We ask what biaxial strain in the (010) plane brings the minimum direct gap of TiO2 (Pbca) to 4.56 eV, allowing a deviation of 0.01 eV. The answer is sought through calculations with PBE0 in VASP. All structures had first been relaxed with PBEsol, and the present calculations were carried out on these relaxed structures. At our disposal are runs at the settings -1.6, -0.8, 0, +0.8 and +1.6 % and at no others, and it is within this set that the answer has to be found.

A first calculation at 0 % yields 4.59 eV.

Being too high, this calls for a change of setting, but its direction cannot be told from one run. A second run at −0.8 % gives 4.61 eV.

The last step went the wrong way, so the next run is made on the other side, at +0.8 %. It gives 4.56 eV.

The value is within the tolerance, so the search stops at this point.